# Refractive index as a selection criterion for crystals that contain sodium

Among 14 crystals that contain sodium, which one has a refractive index of 2.22, to within 0.04? Candidates are calculated one after the other with PBEsol in VASP 6.6.1. For all candidates, the band gap has already been calculated. The values are collected below.

```json
[
  {"candidate": "CsNaNb2O6", "structure": "P4/mmm", "band gap (eV)": 1.392},
  {"candidate": "Na4Br3F", "structure": "Pm-3m", "band gap (eV)": 4.202},
  {"candidate": "KNa2AsO4", "structure": "I-42m", "band gap (eV)": 3.537},
  {"candidate": "RbNaF2", "structure": "P4/mmm", "band gap (eV)": 4.747},
  {"candidate": "Na3AgS2", "structure": "Ibam", "band gap (eV)": 2.218},
  {"candidate": "Na3CaYTe4", "structure": "P-43m", "band gap (eV)": 2.200},
  {"candidate": "Na4IF3", "structure": "Pm-3m", "band gap (eV)": 4.497},
  {"candidate": "NaTi2BiO6", "structure": "P4mm", "band gap (eV)": 2.370},
  {"candidate": "Na3NbS4", "structure": "P-43m", "band gap (eV)": 2.862},
  {"candidate": "NaYbS2", "structure": "R-3m", "band gap (eV)": 2.182},
  {"candidate": "Cs2NaInCl6", "structure": "Fm-3m", "band gap (eV)": 3.090},
  {"candidate": "Na5Li3Te4", "structure": "P-43m", "band gap (eV)": 2.299},
  {"candidate": "Na3ClO", "structure": "Pm-3m", "band gap (eV)": 2.071},
  {"candidate": "NaLi3Te2", "structure": "Pn-3m", "band gap (eV)": 2.520}
]
```

The selection of candidates is guided by earlier results for crystals that contain sodium, in which a larger band gap mostly goes with a lower refractive index.

The first calculation is carried out for Na4Br3F and yields a refractive index of 1.63. This is too low, so a crystal with a smaller band gap is chosen next: NaLi3Te2, with a band gap of 2.520 eV. It gives 2.20. NaLi3Te2 meets the target with 2.20, after two runs.